### Crystals of space group C222: screening for a target Debye temperature

Among 12 crystals of space group C222, we look for a Debye temperature of 426.8 K within 20.0 K, running PET-OMat-S calculations in UPET for one candidate at a time.

Each candidate comes with a known mean atomic mass, listed below.

```
candidate     mean atomic mass (u)
Ti2VMoSi8                     38.9
NiAgSn8                      111.6
Cr2WSi6                       50.7
Hf3NbSi8                      71.1
Zr2NbGe6                      79.0
NiCuSn8                      107.2
TaNb2Ge6                      89.2
V2Zn5Pt                       78.0
NiAuSn8                      120.5
W2MoSi6                       70.2
Lu2Fe3NiB4C2                  53.6
ZrHfTi2Si8                    49.2
```

The choice follows a trend from earlier results for crystals of space group C222: where the mean atomic mass is higher, the Debye temperature is mostly lower.

The first candidate is Ti2VMoSi8, and its Debye temperature comes out at 702.7 K.

The last value lies above the target, so the next candidate needs a higher mean atomic mass. We choose Zr2NbGe6 (79.0 u), which gives 413.2 K.

This crystal meets the criterion, and the search closes.